SevenNet-0 calculations in SevenNet 0.13.0 are run one candidate at a time to find which of 13 crystals of space group Pmc2_1 has a maximum zone-centre phonon frequency without LO shift of 306 cm⁻¹, within 7 cm⁻¹. Earlier calculations give the bulk modulus for each candidate, as listed below.

| candidate | bulk modulus (GPa) |
|---|---|
| WSiC2 | 212.6 |
| TiWSi2 | 197.3 |
| Ir4Si3Ge | 131.4 |
| ZrHfSi2 | 144.4 |
| CoNi3Si2 | 178.9 |
| Pd2SiGe | 122.9 |
| TiNi2MoSi2 | 187.7 |
| HfCo2MoSi2 | 223.3 |
| Ni2SiGe | 148.4 |
| HfWSi2 | 190.2 |
| CoPtSiGe | 137.4 |
| Cu2BrCl | 56.7 |
| Ni3PtGe4 | 133.0 |

Among crystals of space group Pmc2_1, a higher bulk modulus has mostly gone with a higher maximum zone-centre phonon frequency without LO shift in earlier results. The search uses this as a guide.

For the first candidate, CoNi3Si2, the result is 376 cm⁻¹. Since the result is too high, Ni2SiGe is chosen for its lower bulk modulus (148.4 GPa). It gives 336 cm⁻¹. A straight line through the last two results puts the target at a bulk modulus of about 125.5 GPa. Of those left, Pd2SiGe comes nearest (122.9 GPa), and it gives 304 cm⁻¹. This is within the tolerance of the target, so this crystal is the one sought.